# Screening crystals that contain arsenic by band gap

Using PBE+D3(BJ) in GPAW, I calculate the band gap of one candidate at a time until one of 10 crystals that contain arsenic reaches 1.6 eV, within 0.1 eV.

The following list shows the mean atomic mass of all candidates, which is available before the search begins.

```
candidate,structure,mean atomic mass (u)
BaMg2As2,P-3m1,67.2
VAsO5,Pmn2_1,29.4
Sb4As3I3,Cm,109.3
AlGaAsP,R3m,50.7
WAsBr,P3m1,112.9
Al3SbAs2,Imm2,58.8
AsHO3,R-3,24.8
CdSnAs2,I-42d,95.2
Al2AsP,P-4m2,40.0
Nb2AsPS6,Cm,48.4
```

Earlier results on crystals that contain arsenic link a higher mean atomic mass to a smaller band gap in most cases, and I rely on that when picking candidates.

1. I start with Al2AsP, whose band gap comes out as 1.2 eV.
2. The result lies below the target. Next I take AsHO3, with a lower mean atomic mass of 24.8 u, and obtain 2.7 eV.
3. Fitting a straight line through the two latest results, I estimate a mean atomic mass of about 35.9 u. No remaining crystal is closer than VAsO5, with 29.4 u, which gives 1.6 eV.

So this is the crystal the search was after, and I stop here.